The share of Se replaced by Te is to be found at which As2Se3 (single layer) has a band gap of 1.38 eV, within 0.03 eV. Calculations are done with PBE+D3(BJ) in GPAW 26.7.0. The crystal structures had been relaxed with a different method, PBEsol, before these calculations. Runs can be performed at the following settings only: 0, 16.7, 50 and 100 %.

The first run is made at 0 %. Result: 1.55 eV. The result from the first run, made at one end of the settings, is too high. The search is thus confined to one side, and 50 % follows. The value obtained is 1.16 eV.

A linear estimate from the last two runs puts the target near 22 %. The closest setting available is 16.7 %, which gives 1.40 eV. The target of 1.38 eV is met within the tolerance. The search is complete after three runs.